The question is at which share of Cl replaced by Br the band gap of BeCl2 (Ibam) reaches 7.33 eV, within 0.07 eV. Calculations with HSE06@PBE in GPAW answer it. The structures used here come from an earlier relaxation with r2SCAN+D3(BJ). Runs are available only at 0, 25, 50, 75 and 100 %.

The first setting is 75 %. It gives 6.71 eV.

This is below the target. A second run, at 50 %, is needed to find the direction. It gives 7.02 eV.

By a linear estimate from the last two runs, the target lies at about 25 %. The next run is at 25 %, the closest setting. It gives 7.34 eV.

This is within the tolerance. The search ends here.